### The biaxial strain in the (001) plane required for a prescribed density in AlGaN2O8 (C2)

For AlGaN2O8 (C2), I determine with PBE calculations in VASP 6.6.1 the biaxial strain in the (001) plane at which the density comes to 3.086 g/cm³ within 0.006 g/cm³. I could only run calculations at -1.6, -0.8, 0, +0.8 and +1.6 %, so the answer is restricted to these settings.

At 0 %, the first calculation yields 3.150 g/cm³.

At this point my result was too high. It is known that stretching a crystal usually lowers its density, so the next setting I chose was +1.6 %, and it yielded 3.088 g/cm³. The result agrees with 3.086 g/cm³ within the tolerance, which concluded the search. In total I made two runs.